## Progress report: searching crystals that contain selenium for a chosen elastic constant C12

Using Stillinger-Weber in LAMMPS, we calculate the elastic constant C12 of 11 crystals that contain selenium one at a time until we find one at 39 GPa, within 1 GPa.

Previous calculations supply the volume per atom of each candidate. They are summarised in the following table.

| candidate | volume per atom (Å³) |
|---|---|
| Cd3HgSeS3 (P3m1) | 25.592 |
| Cd6Hg2Te6SeS (R3m) | 31.888 |
| Cd2HgSe2S (P3m1) | 26.855 |
| ZnCd3Se3S (R3m) | 25.660 |
| CdHg4Te4Se (R3m) | 32.589 |
| Cd5TeSe2S2 (I-4m2) | 27.647 |
| Cd6Se5S (R3) | 27.190 |
| Hg5TeSe2S2 (R3m) | 27.813 |
| Zn5CdSe6 (P3m1) | 23.541 |
| Zn3Te2Se (P3m1) | 26.434 |
| Zn2CdTeSe2 (P3m1) | 26.242 |

Among crystals that contain selenium, a larger volume per atom has mostly gone together with a lower elastic constant C12 in earlier results. That trend helps decide which candidate to try next. The first candidate is Cd5TeSe2S2, and its elastic constant C12 comes out as 27 GPa. That is too low, so the next candidate should have a smaller volume per atom. We chose Zn5CdSe6, whose volume per atom is 23.541 Å³, and it gives 46 GPa. A straight line through the last two results puts the target at a volume per atom of about 25.054 Å³. Of the remaining candidates, Cd3HgSeS3 (25.592 Å³) comes nearest, and it gives 39 GPa. That matches the target of 39 GPa within the tolerance, and the search ends after three runs.